### Searching among crystals of the CsCl type for a chosen degree of spin polarisation near the Fermi level

Here we search 14 crystals of the CsCl type for a degree of spin polarisation near the Fermi level of 86 %, allowing 2 %. The calculations use PBEsol in CP2K 2026.2 and treat one candidate at a time. For reference, we list the mean nearest-neighbour distance of each candidate. These values come from earlier calculations.

| candidate | mean nearest-neighbour distance (Å) |
|---|---|
| MnPd | 2.667 |
| CoSi | 2.389 |
| TaCo | 2.636 |
| MnHg | 2.844 |
| RhRu | 2.633 |
| CoSn | 2.743 |
| MnPt | 2.669 |
| CoCu | 2.429 |
| CoPt | 2.580 |
| FePd | 2.609 |
| GaFe | 2.480 |
| FeRh | 2.576 |
| MnRh | 2.594 |
| MnAu | 2.745 |

Earlier results for crystals of the CsCl type show that those with a larger mean nearest-neighbour distance mostly have a lower degree of spin polarisation near the Fermi level. We use this to guide the choice of candidates.

We start the search with FePd and obtain 81 %. Since the value is too low, the next candidate should have a smaller mean nearest-neighbour distance. We take CoPt, with 2.580 Å, which gives 87 %. That matches the target of 86 %, so this is the crystal we wanted, and the search is complete after two runs.